At which pressure does the band gap of GaN (wurtzite) come to 2.38 eV? The answer is found by calculations with LDA in the unnamed code. A deviation of up to 0.04 eV is accepted. Runs are possible only at the following settings: -2, -1, 0, 0.9, 2.1, 4.5, 9, 15, 22.5 and 30 GPa.

The starting setting is 15 GPa. The calculated value there is 2.56 eV.

Since the value is too high, the setting has to change. Which way to change it is unknown after one run. The run at 9 GPa gives 2.40 eV. This meets the tolerance. The workflow ends the search.